MoSi2 (I4/mmm): pressure required for a target linear thermal expansion coefficient at 300 K

The question is at which pressure the linear thermal expansion coefficient at 300 K of MoSi2 (I4/mmm) reaches 5.02 ×10⁻⁶/K, within 0.09 ×10⁻⁶/K. Calculations with PBEsol in VASP 6.6.1 answer it. Calculations are available only at 0, 5, 10 and 15 GPa.

Starting at 0 GPa, the result is 6.62 ×10⁻⁶/K. The value from the first run, made at an extreme setting, exceeds the target. With the search thus confined to one side, 10 GPa follows and gives 5.31 ×10⁻⁶/K.

Since the last step fell short in the right direction, the next run goes on to 15 GPa and gives 4.84 ×10⁻⁶/K. The search ends without a match. The settings 10 GPa and 15 GPa are neighbours whose results bracket the target of 5.02 ×10⁻⁶/K, though both miss the tolerance. The closest result is that of 15 GPa, at 4.84 ×10⁻⁶/K, and a linear estimate puts the target at about 13.1 GPa.